For Sc2Te3 (C2/c), the biaxial strain in the (001) plane is sought at which the volume per atom equals 25.0 Å³, with a tolerance of 0.1 Å³. The values are obtained from calculations with PBEsol in GPAW. Only the settings 0, +1, +2 and +3 % are accessible to calculation.

A first calculation is carried out at +3 % and returns 26.0 Å³. The result so far is too high. The relation that stretching a crystal usually gives it more volume determines the side on which the search continues, and the calculation at +2 % yields 25.7 Å³. According to a linear estimate from the last two runs, the target lies at about -0.3 %. The calculation is carried out at 0 %, the nearest available setting, and produces 25.0 Å³. The value falls within the accepted tolerance, which brings the search to an end after three runs.